### Searching films that contain tin for a target net spin moment per atom

Among 8 films that contain tin, we search for one whose net spin moment per atom is 1.81 μB within 0.04 μB. The candidates are calculated one by one with LDA, using SIESTA. The crystal structures had been relaxed with PBEsol before these calculations.

For each candidate, the density of states near the Fermi level from earlier calculations is listed here.

| candidate | crystal structure | film | DOS within 0.2 eV of the Fermi level (states/eV per atom) |
|---|---|---|---|
| ScVSn2(100) | Pmn2_1 | 4.2 Å | 1.02 |
| Mn3Sn(0001) | P6_3/mmc | 6.4 Å | 1.55 |
| MnRh2Sn(110) | Heusler | 4.4 Å | 0.75 |
| Mn5Al3Co10Sn2(110) | – | 10 Å, Sn at the surface | 0.92 |
| TiCo2Sn(110) | Heusler | 4.2 Å | 1.00 |
| Fe3Sn(110) | Fm-3m | 6.3 Å | 1.04 |
| TiFe2Sn(110) | Heusler | 8.4 Å | 1.03 |
| Fe2SnSb3(010) | – | 13 Å, Sn at the surface | 0.68 |

In films that contain tin, as earlier results show, the net spin moment per atom is mostly larger when the density of states near the Fermi level is higher. This served as our guide in the search.

The search begins with MnRh2Sn(110). Its net spin moment per atom is 1.09 μB. To bring the value up, we take Fe3Sn(110), which has a higher density of states near the Fermi level (1.04 states/eV per atom). This gives 1.79 μB. This is within the tolerance of the target value, so this crystal is the one we wanted and no further candidates need to be checked.